# Reaching a set mean nearest-neighbour distance in SrZn2Sb2 (P-3m1) by adjusting the strain along [1-100] under uniaxial stress

At which strain along [1-100] under uniaxial stress does the mean nearest-neighbour distance of SrZn2Sb2 (P-3m1) come to 2.816 Å, within 0.001 Å? Calculations with r2SCAN in VASP answer this. Results are available for -1.2, 0, +1.2 and +2.4 %, and nowhere in between.

A first calculation at +1.2 % yields 2.838 Å.

So far the result is too high, and stretching a crystal usually moves its atoms apart. This points to 0 % as the next setting. It gives 2.835 Å.

The last step went the right way but not far enough, so the next run goes further, to −1.2 %. It gives 2.816 Å.

Since this lies within the tolerance of the target, no further runs are needed.